Among 16 crystals of three elements, one with a reflectance at 589 nm of 18.01 %, within 2.00 %, was sought. Candidates were calculated one after another with rev-vdW-DF2 in VASP. The band gap of each candidate was known from earlier calculations and is listed below.

```
candidate         band gap (eV)
Zr2PtS6 (P-31m)           1.135
SnPb5O8 (P-1)             2.342
Ge3SnO6 (R3)              2.939
PdGeS3 (C2/m)             1.037
NbInF8 (Amm2)             3.655
SiSbTe3 (R-3)             0.339
GePb5O8 (P-1)             2.100
Sc2Ge2O5 (P-3m1)          1.008
LaFeO3 (P4mm)             0.663
PdGeTe3 (C2/m)            0.000
CdGeSe (P3m1)             0.000
GeSnO3 (R-3)              2.681
AgAuS2 (C2/m)             0.000
Ga2PN (Amm2)              0.000
GeSn3O6 (R3)              2.575
B2PN (Amm2)               0.272
```

Earlier results for crystals of three elements showed that those with a larger band gap mostly had a lower reflectance at 589 nm. This trend guided the choice of candidates.

The first candidate was CdGeSe, with a calculated reflectance at 589 nm of 69.09 %. Too high. A larger band gap was sought, and NbInF8, at 3.655 eV, gave 7.56 %. Linear estimate of the band gap at the target: about 3.034 eV. Nearest remaining candidate: Ge3SnO6 (2.939 eV). Result: 15.88 %. The last two results, joined by a straight line, pointed to a band gap of about 2.756 eV. Among the remaining crystals, GeSnO3 was closest at 2.681 eV, giving 16.98 %. This crystal met the target, so the search stopped here.